We searched for the pressure at which the mean nearest-neighbour distance of GeBi2Te2Se2 (I-4m2) equals 2.845 Å to within 0.006 Å. All runs used PBE as implemented in VASP. The accessible settings are restricted to 0, 2, 4 and 8 GPa.

The first run, at 2 GPa, gave 2.932 Å.

So far the result is too high. It is known that pressure usually brings the atoms closer together. The search therefore moves to 8 GPa. There the value is 2.844 Å.

This meets the tolerance. In total, the search required two runs.